### Selecting from crystals of four elements by minimum direct gap

The question was which of 13 crystals of four elements had a minimum direct gap of 2.8 eV, within 0.1 eV. The minimum direct gap was calculated for one candidate at a time with PBE in CP2K.

The table below lists the mean nearest-neighbour distance of the candidates, as obtained in earlier calculations.

| candidate | structure | mean nearest-neighbour distance (Å) |
|---|---|---|
| LaTiNO2 | Imma | 2.094 |
| Na2Li2TeO | R-3m | 2.494 |
| Ba2HfTiO6 | Pmm2 | 2.159 |
| K2TaNbO6 | Pm | 2.091 |
| KLaZr2O6 | I-42m | 2.216 |
| ScGa2InO6 | P-3m1 | 2.009 |
| ScAl2InN4 | R3m | 2.151 |
| Al2Ga2AsP3 | R3m | 2.399 |
| Y2CdP2Br2 | R3m | 2.691 |
| Ga5InAs4P2 | Pm | 2.456 |
| CsLaTeSe | Pmm2 | 3.124 |
| TiZn2GeO6 | R3 | 1.915 |
| GeSnSb4S8 | Cm | 2.536 |

In selecting candidates, I relied on the trend found earlier for crystals of four elements: those with a larger mean nearest-neighbour distance mostly showed a smaller minimum direct gap. First, Y2CdP2Br2 was calculated, with a result of 0.5 eV. To bring the value up, the search moved to a smaller mean nearest-neighbour distance: ScGa2InO6, with 2.009 Å, gave 2.0 eV. The value fell short of the target, and TiZn2GeO6, whose mean nearest-neighbour distance of 1.915 Å was smaller, was calculated next. It gave 2.8 eV. The search therefore ended with this crystal, which came within the tolerance of the target.